The question here is which strain along [001] under uniaxial stress gives BN (zinc blende) a volume per atom of 5.85 Å³, within 0.01 Å³, and we settled it with HSE06 calculations in the unnamed plane-wave code. The available runs are restricted to 0, +1.2, +2.4 and +3.6 %, and intermediate settings were not computed.

Starting at 0 %, we obtain 5.81 Å³. It is known that stretching a crystal usually gives it more volume. As the value so far is too low, the search turned to +2.4 %, where the result was 5.91 Å³.

By a linear estimate from the last two results the target lies near +1.0 %, so the next run was at +1.2 %, the closest available, giving 5.86 Å³. This lies within the tolerance around the target of 5.85 Å³, so the search ends after three runs.